We ask at which biaxial strain in the (110) plane the volume per atom of LiIn2Ru (Heusler) reaches 17.742 Å³, within 0.040 Å³, and answer with SevenNet-0 calculations in SevenNet 0.13.0. Runs are available at 0, +1.5, +3 and +4.5 % and at no other setting.

The search begins at 0 %, which gives 17.483 Å³. It is known that stretching a crystal usually gives it more volume. As the present result is too low, the search continues with +1.5 % and finds 17.727 Å³. This meets the target: at +1.5 %, the value is 17.727 Å³, after two runs in total.